# Finding a target maximum zone-centre phonon frequency without LO shift among crystals that contain platinum

Question: which of 12 crystals that contain platinum has a maximum zone-centre phonon frequency without LO shift of 298 cm⁻¹, within 8 cm⁻¹? Method: r2SCAN in the unnamed code, one candidate per run.

The table lists the mean nearest-neighbour distance of each candidate, taken from earlier calculations.

```
candidate   structure  mean nearest-neighbour distance (Å)
PdPtGe          I-4m2                                2.528
TiPtSi           Pnma                                2.469
TiAgPtRu        F-43m                                2.708
PtSi2        fluorite                                2.496
Fe3Pt      Cu3Au type                                2.648
FePt           P4/mmm                                2.684
Pt2RhIr          P3m1                                2.690
PdPtSi2        P2_1/m                                2.424
PtIr           P4/mmm                                2.747
Ni3Pt      Cu3Au type                                2.562
Au3Pt2           R-3m                                2.840
Pt2W             Immm                                2.729
```

Within crystals that contain platinum, the maximum zone-centre phonon frequency without LO shift is mostly lower where the mean nearest-neighbour distance is larger. Earlier results show this trend. It guides which candidate comes next.

1. The first candidate is PdPtSi2. Its maximum zone-centre phonon frequency without LO shift comes out at 396 cm⁻¹.
2. The result is above the target. The next candidate should have a larger mean nearest-neighbour distance. Ni3Pt, at 2.562 Å, gives 258 cm⁻¹.
3. A linear estimate from the last two results gives a mean nearest-neighbour distance of about 2.522 Å. The closest remaining candidate is PdPtGe, at 2.528 Å. The result is 223 cm⁻¹.
4. PdPtGe did not behave as the rule of thumb expects. Its result went further from the target. So the mean nearest-neighbour distance alone does not decide. As the value is too low, the search moved to a smaller mean nearest-neighbour distance, taking TiPtSi (2.469 Å). The outcome was 449 cm⁻¹.
5. By a straight line through the last two results, the target lies at a mean nearest-neighbour distance of about 2.508 Å. Among those not yet calculated, PtSi2 is closest, with 2.496 Å. Its result is 302 cm⁻¹.

This crystal is the one sought. The search ends.